The task is to find the biaxial strain in the (001) plane at which Si3Ge3Sn2 (Pm) has an in-plane stress of -2.4 GPa, to within 0.4 GPa. Each run uses PBE in CP2K. Runs can only be done at -2.4, -1.2, +1.2 and +2.4 %. Nothing in between is available.

We start at -2.4 % and obtain -3.5 GPa.

We know that more stretching needs more tensile stress. With the value so far too low, the next setting to try is +1.2 %. It gives 1.5 GPa.

The linear estimate from the last two runs puts the target near -1.6 %. We run at -1.2 %, the closest setting, and obtain -1.6 GPa.

Settings -2.4 % and -1.2 % are neighbours, and their results enclose -2.4 GPa. Both miss the tolerance. The best available choice is -1.2 %, giving -1.6 GPa, while a straight line between the two results crosses the target at about -1.7 %.

Each run described in this section is given in the table, ordered by when it was made.

| strain (%) | in-plane stress (GPa) |
|---|---|
| -2.4 | -3.5 |
| 1.2 | 1.5 |
| -1.2 | -1.6 |